Which share of Cl replaced by Br gives Li6VCl8 (Fm-3m) a mean nearest-neighbour distance of 2.55 Å, within 0.01 Å? We answer this with r2SCAN calculations in VASP 6.6.1. We treat the settings as a discrete list: 0, 25, 50, 87.5 and 100 %. A run at any value outside this list is not possible.

We begin at 50 %, which gives 2.57 Å. The value lies above the target. A single run gives no direction, so we add a second run at 100 %, which gives 2.69 Å. The last step goes the wrong way, so we try 25 %, on the other side. It gives 2.55 Å. This is within the tolerance, so the search stops here.